# Finding the share of Br replaced by I that gives CsBr (CsCl type) a wanted longitudinal speed of sound

We want the longitudinal speed of sound of CsBr (CsCl type) to come to 2.281 km/s, within 0.010 km/s, by changing the share of Br replaced by I. Calculations with PBEsol in VASP 6.6.1 show when it does. Only the settings 0, 25, 50, 75 and 100 % are available for runs.

A first run at 25 % gives 2.410 km/s.

The value is too high. With only one run we cannot yet tell which direction lowers it, so a second run follows at 0 %: 2.486 km/s.

From the last two runs, a linear estimate puts the target at about 67 %. At 75 %, the nearest available setting, the result is 2.277 km/s.

This is within the tolerance, so the search stops here.